Goal: among 11 crystals of four elements, find one with a longitudinal speed of sound of 3.909 km/s (tolerance 0.100 km/s). Each candidate is calculated separately in MACE at the MACE-MPA-0 level.

Known volume per atom values for the candidates, from earlier calculations:

```
candidate            volume per atom (Å³)
Zr3Ta3Al2C4 (P3m1)                  14.42
Ba4TiRuO8 (Cmmm)                    15.90
Mg2SiSnN4 (Aem2)                    12.62
Ni6Cu2AuSn3 (P-3m1)                 13.86
YCdBrO2 (P2_1/m)                    21.82
ZrVMoSi6 (P2)                       14.22
ZnCu2GeTe4 (Aem2)                   28.39
Sc2PdPtSb2 (P-4m2)                  21.57
InBSbN (R3m)                        18.06
Zr2Hf3TiN6 (Cm)                     11.56
YPbPTe (P4/mmm)                     28.93
```

Earlier results for crystals of four elements show that those with a larger volume per atom mostly have a lower longitudinal speed of sound. This guides the choice.

First candidate: Mg2SiSnN4, with a longitudinal speed of sound of 7.349 km/s. To bring the value down, YPbPTe is chosen (volume per atom 28.93 Å³, larger). Result: 3.672 km/s. Drawing a straight line through the two latest points gives a volume per atom of roughly 27.88 Å³. ZnCu2GeTe4, with 28.39 Å³, is nearest and yields 3.445 km/s. For ZnCu2GeTe4 the value went the wrong way. The volume per atom alone does not decide the outcome. To bring the value up, YCdBrO2 is chosen (volume per atom 21.82 Å³, smaller). Result: 3.733 km/s. The last two results, joined by a straight line, point to a volume per atom of about 17.81 Å³. Taking InBSbN, at 18.06 Å³, gives 3.891 km/s. This crystal fits the target, and the search ends after five runs.